An effective hole mass of 0.59 mₑ, within 0.03 mₑ, is sought among 9 crystals of space group Pm that contain nitrogen. Candidates are calculated one after another with PBEsol in VASP 6.6.1. The table lists the candidates with their minimum direct gap. The values come from earlier calculations.

```
candidate    minimum direct gap (eV)
ScAl3In4N8                     1.014
Al5B3N8                        3.789
ScAl3N4                        3.719
ZnAl2SnN4                      0.781
Ga3InN4                        0.958
Au2SeC2SN2                     2.250
InAlN2                         1.801
YAl2Ga4InN8                    1.458
Sc2GaAsN4                      1.266
```

Among crystals of space group Pm that contain nitrogen, a larger minimum direct gap mostly goes with a larger effective hole mass, according to earlier results. The search made use of this.

1. Sc2GaAsN4 is calculated first. Its effective hole mass comes out as 1.13 mₑ.
2. This lies above the target. A smaller minimum direct gap is needed. Ga3InN4 has 0.958 eV and gives 0.34 mₑ.
3. A straight line through the two latest results points to a minimum direct gap near 1.055 eV. ScAl3In4N8 has a minimum direct gap of 1.014 eV, the closest among those left. The result is 0.59 mₑ.

This is the crystal that was looked for. No further crystals were checked.